## Dependence of the mean nearest-neighbour distance of TiMoN2 (P6_3/mmc) on pressure

A target mean nearest-neighbour distance of 2.128 Å, with a tolerance of 0.002 Å, is set for TiMoN2 (P6_3/mmc). The required pressure is located by calculations with r2SCAN in the unnamed code. Only the settings 0, 4, 8, 12 and 16 GPa are available for runs.

At 4 GPa, a value of 2.136 Å is obtained in the first run. Because pressure usually brings the atoms closer together, and the value so far is too high, the search was moved to 12 GPa. A value of 2.120 Å was found. From a straight line through the two most recent results, the target is expected near 8.0 GPa. At 8 GPa, the closest available setting, 2.128 Å is obtained. The result is close enough to 2.128 Å, so the search is ended. In total, three runs were made.

A complete list of the runs, in the order in which they were carried out, is given below.

```
pressure (GPa)  mean nearest-neighbour distance (Å)
4                                             2.136
12                                            2.120
8                                             2.128
```